Screening crystals of three elements by elastic constant C44

From 14 crystals of three elements, find one with an elastic constant C44 of 98.18 GPa, to within 5.00 GPa. Candidates are calculated singly with MACE-MPA-0 in MACE 0.3.16. For each candidate, earlier calculations provide the volume per atom:

| candidate | structure | volume per atom (Å³) |
|---|---|---|
| SrNb3O6 | R3m | 12.844 |
| Sc2GaN3 | P-3m1 | 10.859 |
| TaNbCo4 | R-3m | 12.766 |
| Mn5CuSe6 | R-3 | 19.660 |
| CoAgRu2 | P6/mmm | 17.033 |
| ZrAlCu2 | Heusler | 15.214 |
| Al4NiCu | P4/mmm | 15.764 |
| MnCoNi6 | R-3m | 11.236 |
| TiSi5N8 | R-3m | 8.922 |
| Sc2AlN3 | P-3m1 | 10.506 |
| CoNiPd | P3m1 | 12.672 |
| MgAs2O6 | P4_2/mnm | 9.914 |
| ZrTaN2 | P-3m1 | 11.624 |
| GaCuO2 | P3m1 | 12.665 |

Guide for the choice: in earlier results for crystals of three elements, the elastic constant C44 is mostly lower where the volume per atom is larger.

For Mn5CuSe6, the first candidate, the calculation gives 17.28 GPa. The result lies below the target, so ZrAlCu2, whose volume per atom is smaller at 15.214 Å³, is tried. It gives 78.48 GPa. The straight line through the last two points meets the target at a volume per atom near 13.783 Å³. The candidate closest to this is SrNb3O6 (12.844 Å³): 8.12 GPa. With SrNb3O6, the result moved away from the target, which the rule of thumb did not predict. Volume per atom is not everything, and the search continues. To bring the value up, TiSi5N8 is taken next, since its volume per atom is smaller (8.922 Å³). The result is 203.86 GPa. Next comes Sc2GaN3, whose volume per atom of 10.859 Å³ is nearest to 11.039 Å³, where a straight line through the last two results reaches the target. It gives 99.36 GPa. Result: Sc2GaN3 has the sought value, 99.36 GPa, found after five runs.